### Which of the crystals that contain lanthanum has the wanted maximum zone-centre phonon frequency without LO shift

Goal: a maximum zone-centre phonon frequency without LO shift of 369.7 cm⁻¹, with a tolerance of 20.0 cm⁻¹. Candidates: 8 crystals that contain lanthanum. Method: PET-OMAD-S in UPET, one crystal per run. Already at hand is the mean atomic mass of every candidate:

```
candidate  structure  mean atomic mass (u)
LaSc4InN6       C2/m                  43.1
LaAuO2          R-3m                  92.0
LaCu5         P6/mmm                  76.1
LaAg       CsCl type                 123.4
LaBe       CsCl type                  74.0
LaZn3Si2      P6/mmm                  65.2
La2Sc2Si3      P-6m2                  64.6
CaLa2Zr        P-3m1                 102.3
```

Among crystals that contain lanthanum, those with a higher mean atomic mass mostly have a lower maximum zone-centre phonon frequency without LO shift, according to earlier results. The choice follows that.

1. The first candidate is CaLa2Zr. Its maximum zone-centre phonon frequency without LO shift comes out as 131.7 cm⁻¹.
2. Below target, so LaCu5 is chosen for its lower mean atomic mass of 76.1 u. It yields 238.8 cm⁻¹.
3. Joining the last two results by a straight line points to a mean atomic mass of roughly 44.1 u. LaSc4InN6 lies nearest with 43.1 u and yields 603.5 cm⁻¹.
4. Linear estimate from the last two results: a mean atomic mass near 64.3 u. Of the remaining candidates, La2Sc2Si3, at 64.6 u, comes nearest. Result: 359.5 cm⁻¹.

With this result, the crystal sought is identified.